### A search of crystals that contain caesium for a target formation energy

We wish to identify which of 12 crystals that contain caesium comes within 0.04 eV/atom of a formation energy of -1.21 eV/atom. Each candidate is calculated separately in GPAW with r2SCAN. Before we begin, we collect the known values of mean atomic mass for all candidates in a table.

```
candidate            structure  mean atomic mass (u)
CsGeI3                    Pnma                 117.2
CsKPtC2                   P2/c                  78.2
CsTl3Sn2Cl12             P-4m2                  78.3
Cs2LiInCl6                R-3m                  60.0
CsCdCO3F                 P-6m2                  46.3
CsSn2Cl5                I4/mcm                  68.4
CsLaNb2O7               P4/mmm                  51.8
Cs2LiVS4                  Fddd                  56.5
Cs2SnPbBrCl5              I4mm                  84.9
Cs2AgAuBr5Cl              Fmm2                 100.6
CsPbI3        cubic perovskite                 144.2
Cs2TeCl6                 Fm-3m                  67.3
```

Within crystals that contain caesium, earlier results show that the formation energy is mostly higher when the mean atomic mass is higher. This observation guides the choice that follows.

A first calculation is made for Cs2LiVS4. The result is -1.45 eV/atom. The result falls short of the target. Following the rule of thumb, we move to a higher mean atomic mass and calculate Cs2TeCl6, whose mean atomic mass is 67.3 u. The result is -1.54 eV/atom. This is a step in the wrong direction, although the rule of thumb suggested otherwise. The mean atomic mass is clearly not all that counts, as the case of Cs2TeCl6 shows. We are below the target, so we look for a higher mean atomic mass. The choice falls on CsTl3Sn2Cl12, with 78.3 u, which gives -1.38 eV/atom. From a straight line through the last two results we estimate a mean atomic mass of about 90.0 u. The best match among the remaining crystals is Cs2SnPbBrCl5 (84.9 u), for which we find -1.67 eV/atom. Against our expectation, Cs2SnPbBrCl5 takes us further from the target. Evidently the mean atomic mass does not determine the result on its own. We are below the target, so we look for a higher mean atomic mass. The choice falls on Cs2AgAuBr5Cl, with 100.6 u, which gives -1.21 eV/atom. This is the crystal we were looking for, and the search ends here after five runs.